The mean nearest-neighbour distance of ZnCdH2F2 (Cmmm) depends on the pressure. We look for the pressure that gives 1.8302 Å, within 0.0050 Å. For this we run PBEsol calculations in VASP. Settings in between cannot be run. The allowed settings are 0, 5, 10 and 15 GPa.

We start at 0 GPa. The result is 1.8922 Å. So far the result is too high. Since pressure usually brings the atoms closer together, we move to 10 GPa. The result is 1.8400 Å. The last change helped, but not enough. We go on to 15 GPa, which gives 1.8175 Å. The target, 1.8302 Å, falls between the results for 10 GPa and 15 GPa. No setting lies between these two. Neither result is close enough. The best available is 10 GPa, which gives 1.8400 Å. Linear interpolation puts the target at about 12.2 GPa.